Target: a volume per atom of 29.903 Å³ for CdPbTe2 (C2/m), with a tolerance of 0.020 Å³. The setting to vary is the biaxial strain in the (001) plane, and the calculations use PBEsol in VASP 6.6.1. The settings available for the runs are -1.5, -1, -0.5 and 0 %, and no others.

We start at 0 % and get 30.058 Å³.

So far the result is too high. We know that stretching a crystal usually gives it more volume, so the next run uses -0.5 %. It gives 29.915 Å³.

That is within the tolerance, and the search ends after two runs.